Runs with PET-OMAD-S in UPET are used to find the share of Sn replaced by Ge that brings the lattice parameter c of Sn2SeS3 (R-3m) to 17.63 Å, within 0.03 Å. The choice is limited to 0, 25, 50, 75 and 100 %, since runs are possible only there.

A first run at 0 % yields 17.84 Å. At the first setting, which lies at one end of those available, the value is too high. It follows that the next candidate is 25 %. This run gives 17.71 Å. The last two runs, joined by a straight line, point to about 40 %. At 50 %, the nearest available setting, the value is 17.58 Å. The search ends without a match. Settings 25 % and 50 % are neighbours whose results enclose 17.63 Å, yet both miss the tolerance. The best available is 50 % (17.58 Å), and interpolating between the two gives about 40 %.